This section finds, by optB88-vdW calculations in CP2K, the strain along [001] under uniaxial stress at which the uniaxial stress of Ge3SnO8 (P2) comes within 0.500 GPa of -5.737 GPa. Calculations are available only at -2, -1, +1 and +2 %.

Starting at +1 %, the value obtained is 2.702 GPa. It is known that more stretching needs more tensile stress. As the value so far is too high, the search continued with -1 %. The result was -2.772 GPa. The straight line through the previous two results meets the target at roughly -2.1 %, so the next run is at -2 %, the closest setting available. It gives -5.610 GPa. The deviation from the target -5.737 GPa is within the tolerance, so the search stops here.

Runs are tabulated below in the sequence in which they were performed.

```
strain (%)	uniaxial stress (GPa)
1	2.702
-1	-2.772
-2	-5.610
```